A value of the strain along [010] under uniaxial stress is sought for which Hf3Nb4 (Fmm2) has a mean nearest-neighbour distance of 2.8478 Å, within 0.0007 Å. The mean nearest-neighbour distance is calculated with PET-OMat-S using UPET 0.3.1. Only the settings -1.5, -1, -0.5 and 0 % can be used for runs.

The first run, at 0 %, gives 2.8427 Å. The first run was made at an extreme of the available settings, and the value obtained was too low. Only the settings on one side therefore remain, and -1 % is taken next. It gives 2.8522 Å. A linear estimate from the last two results places the target near -0.54 %. The closest setting available is -0.5 %, which yields 2.8474 Å. With this result inside the tolerance, the search is complete after three runs.

The runs described above are listed below in the order in which they were carried out.

| strain (%) | mean nearest-neighbour distance (Å) |
|---|---|
| 0 | 2.8427 |
| -1 | 2.8522 |
| -0.5 | 2.8474 |